The goal here is to find the pressure at which Ge5Sn3 (Pm) has a lattice parameter c of 17.06 Å, within 0.01 Å. We answer this with PET-OMat-S, using UPET. The runs can only be made at the following settings: 0, 0.5, 1 and 2 GPa.

The first run, at 0 GPa, gives 17.27 Å. At this point the value is too high. It is known that pressure usually shortens the lattice parameters, so the search moves to 1 GPa. The result there is 17.16 Å. The last two runs define a straight line, which crosses the target at about 1.91 GPa. At 2 GPa, the nearest available setting, the result is 17.06 Å. With this result close enough to 17.06 Å, the search ends after three runs.